Question: which share of Zn replaced by Mg brings the linear thermal expansion coefficient at 300 K of ZnTe (zinc blende) to 7.0 ×10⁻⁶/K, within 0.2 ×10⁻⁶/K? Method: PBEsol in VASP. Calculations can be run at 0, 25, 50, 75 and 100 % and at no other settings.

Starting at 100 % gives a value of 3.8 ×10⁻⁶/K. The first run sat at the edge of the available settings. It came out too low. Settings on only one side are left to try. The run with 50 % gives 5.8 ×10⁻⁶/K. A straight line through the last two runs reaches the target at about 20 %. The nearest available setting is 25 %. It gives 6.9 ×10⁻⁶/K. That is within the allowed distance from 7.0 ×10⁻⁶/K. The search is complete.